### Al2SbAs (P3m1): the lattice parameter a as a function of the share of As replaced by P

This search looks for the share of As replaced by P at which the lattice parameter a of Al2SbAs (P3m1) equals 4.1704 Å, with a tolerance of 0.0040 Å. The calculations are done with PBEsol in the unnamed code. Results can be obtained at 0, 33.3, 66.7 and 100 %, but not at intermediate settings.

Run one is made at 100 % and gives 4.0903 Å.

A value too low at the extreme setting leaves settings on one side only. Of these, 33.3 % comes next. Its result is 4.1432 Å.

The target has not yet been reached in this direction, so 0 %, further along, is tried next and gives 4.1698 Å.

With the target at 4.1704 Å, the result falls within the tolerance. The search therefore stops.